At which biaxial strain in the (0001) plane does the density of SiC (P6_3mc) reach 3.29 g/cm³, within 0.02 g/cm³? Calculations with MEAM in LAMMPS 22 Jul 2025 answer this. Only the settings -3, -1.5, 0, +1.5 and +3 % are available for a run, and the search stays within them.

The first run, at +1.5 %, gives 3.13 g/cm³. The current result is too low. Since stretching a crystal usually lowers its density, the next run moves to 0 %, which gives 3.22 g/cm³. A linear estimate gives about −1.2 %. Since −1.5 % is the nearest available setting, we run it and get 3.30 g/cm³. The result falls within the tolerance, which completes the search.